Calculations with HSE06 in the unnamed code were used to find, among 14 crystals of three elements, one whose band gap is 1.4 eV, within 0.2 eV. One candidate was calculated at a time. The calculations were done on structures that had previously been relaxed with r2SCAN.

The mean atomic mass is already known for every candidate and is listed below:

| candidate | mean atomic mass (u) |
|---|---|
| CdGeAs2 (I-42d) | 84 |
| NiSiGe (P4/mmm) | 53 |
| ScIn3O6 (R3) | 49 |
| Hf3SnO8 (P2) | 65 |
| LaLuO3 (P-6m2) | 72 |
| YZrN2 (R-3m) | 52 |
| InSnBi (I4mm) | 148 |
| Ba2SnO4 (I4/mmm) | 65 |
| PdPt3Si4 (P-1) | 100 |
| InNiCu2 (P4/mmm) | 75 |
| ZrZnF6 (R-3) | 34 |
| SrNiO3 (P6_3/mmc) | 39 |
| LaNbSe4 (I4_1/a) | 91 |
| LiGaTe2 (P3m1) | 83 |

Among crystals of three elements, earlier results indicate that the band gap is mostly smaller where the mean atomic mass is higher. This served as a guide in the search. The search was started with InSnBi, which gave 0.0 eV. Too low, so the search moved to a lower mean atomic mass, choosing LaNbSe4 at 91 u. It gave 1.5 eV. This lies within the tolerance, and the search was stopped after two runs, with this crystal as the result.